Question: at which biaxial strain in the (11-20) plane does the minimum direct gap of AlGa3AsP3 (R3m) reach 1.37 eV, within 0.02 eV? The answer is obtained from PBEsol calculations in VASP 6.6.1. Calculations are available only at -4.5, -3, -1.5 and 0 %.

At −1.5 %, the calculation yields 1.29 eV.

Below target, direction unknown. A second run at −4.5 % gives 0.89 eV.

The change went against the target, so the next setting, 0 %, lies on the other side. It gives 1.37 eV.

This satisfies the tolerance for the target value 1.37 eV, and the search ends after three runs.